The task: find the share of Cu replaced by Ag at which CuPSe (Pnma) has a formation energy of -0.1500 eV/atom, within 0.0050 eV/atom. We use r2SCAN in GPAW 26.7.0 for each run. Keep the available settings in mind. They are 0, 25, 50, 75 and 100 %, and nothing in between.

Our first setting is 50 %. It gives -0.1107 eV/atom. This is above the target. One point alone shows no direction, so we add a run at 75 %. It gives -0.0955 eV/atom. This step took us further from the target. The next setting is 25 %, on the other side. There we get -0.1471 eV/atom. This is close enough to the target of -0.1500 eV/atom, and we stop after three runs.